Among 12 crystals that contain silicon, we look for an elastic constant C11 of 341 GPa, within 10 GPa. One candidate at a time, PET-OMAD-S calculations in UPET give the elastic constant C11.

We start from the mean nearest-neighbour distance of each candidate, which earlier calculations provide. These values appear in the table below.

| candidate | mean nearest-neighbour distance (Å) |
|---|---|
| V6SiAs (Pm-3) | 2.379 |
| WSiC2 (P3m1) | 1.924 |
| Zn2Si (antifluorite) | 2.518 |
| Si7Sn5 (P3m1) | 2.482 |
| MgZnSi2O6 (R3) | 1.818 |
| PtMoSi (I4mm) | 2.543 |
| W2Si3C5 (I-4m2) | 1.921 |
| NbVSi (P3m1) | 2.453 |
| Ba3Si2 (P4_32_12) | 2.974 |
| VSi3C4 (P3m1) | 1.894 |
| Si5GeC4 (P3m1) | 1.936 |
| Hf3Si3N8 (P-6) | 1.827 |

We choose candidates using a trend from earlier results for crystals that contain silicon: where the mean nearest-neighbour distance is larger, the elastic constant C11 is mostly lower.

For Si7Sn5, the first candidate, we get 96 GPa. The result is too low. Next comes MgZnSi2O6, whose mean nearest-neighbour distance is smaller at 1.818 Å, and it yields 423 GPa. From the last two points, a straight line gave about 1.985 Å for the mean nearest-neighbour distance at the target. Si5GeC4, with 1.936 Å, was nearest among those left and gave 326 GPa. A straight line through the last two results puts the target at a mean nearest-neighbour distance of about 1.918 Å. Of the crystals left, W2Si3C5 comes nearest, with 1.921 Å. It gives 369 GPa. The result is too high. Next comes WSiC2, whose mean nearest-neighbour distance is larger at 1.924 Å, and it yields 339 GPa. That makes this crystal the one we want, and we stop here.